The lattice parameter a of Pt3Sn (Cu3Au type) as a function of pressure, and where it hits the target

The aim is to find the pressure at which Pt3Sn (Cu3Au type) has a lattice parameter a of 4.019 Å, to within 0.002 Å. The runs use PBE in GPAW. Only the settings 0, 2, 4 and 6 GPa are available, so the search is limited to these values.

We start at 0 GPa and get 4.058 Å. The current value is too high. From physics, pressure usually shortens the lattice parameters. That points us to 2 GPa, and the run gives 4.044 Å. The linear estimate from the last two runs puts the target near 5.6 GPa. We run at 6 GPa, the closest setting available, and get 4.020 Å. The value lies within the tolerance of the target, so no further runs are needed.